### The maximum atomic spin moment of films with (100) faces that contain platinum: looking for a match

Among 9 films with (100) faces that contain platinum, we are looking for one whose maximum atomic spin moment is 3.1 μB, to within 0.1 μB. Each candidate is calculated in turn with PBE in Quantum ESPRESSO 7.5. From earlier calculations, we already know the density of states near the Fermi level of each candidate. The table below lists these values.

| candidate | crystal structure | film | DOS within 0.2 eV of the Fermi level (states/eV per atom) |
|---|---|---|---|
| FePt2Mo(100) | – | 9 Å, Fe at the surface | 1.0 |
| Ni3PdPt(100) | – | 8 Å, Pd at the surface | 1.6 |
| MnNi3Pt(100) | – | 8 Å, Mn at the surface | 1.2 |
| Ni2Pt(100) | Immm | 6.7 Å | 1.6 |
| CoNi3PdPt(100) | – | 13 Å, Pd at the surface | 1.4 |
| CoNi3Pt2(100) | – | 13 Å, Pt at the surface | 1.4 |
| CoNi3PtRu(100) | – | 13 Å, Ru at the surface | 1.4 |
| Co2Pt5Mo3(100) | – | 11 Å, Co at the surface | 1.1 |
| FeNiPt(100) | Imm2 | 4.0 Å | 1.1 |

Among films with (100) faces that contain platinum, a higher density of states near the Fermi level usually goes with a smaller maximum atomic spin moment, according to earlier results. This helps us decide which candidate to try next.

Our first calculation is for Ni3PdPt(100), with a result of 0.9 μB. The result is below the target. We therefore move to a lower density of states near the Fermi level and try Co2Pt5Mo3(100) (1.1 states/eV per atom), which gives 1.9 μB. The value lies below the target, so we turn to FePt2Mo(100), whose density of states near the Fermi level of 1.0 states/eV per atom is lower. It comes out at 3.0 μB. FePt2Mo(100) comes out at 3.0 μB, which meets the target, so we can stop here after three runs.